The goal: among 9 crystals of space group P6/mmm, find a mean nearest-neighbour distance of 3.1034 Å. Within 0.0400 Å is fine. The mean nearest-neighbour distance comes from revTPSS, run in VASP 6.6.1, candidate by candidate. The table lists the mean atomic mass for each candidate. We have those numbers already.

\begin{tabular}{lr}
\hline
candidate & mean atomic mass (u) \\
\hline
ScB2 & 22 \\
ScAl2 & 33 \\
LaCu5 & 76 \\
YSb2 & 111 \\
WB2 & 68 \\
YGa2 & 76 \\
CdBi2 & 177 \\
ScGa2 & 61 \\
LaGa2 & 93 \\
\hline
\end{tabular}

In crystals of space group P6/mmm, earlier results link the two. A higher mean atomic mass mostly means a larger mean nearest-neighbour distance. We let that steer the choice.

The first run is ScGa2, and it gives 2.6232 Å.

The value is too low, so we move to a higher mean atomic mass. We take LaGa2 (93 u) and get 2.7470 Å.

Too low. So next we want a higher mean atomic mass. That's YSb2, at 111 u. It gives 3.1211 Å.

That matches 3.1034 Å. This is the one. It took three runs.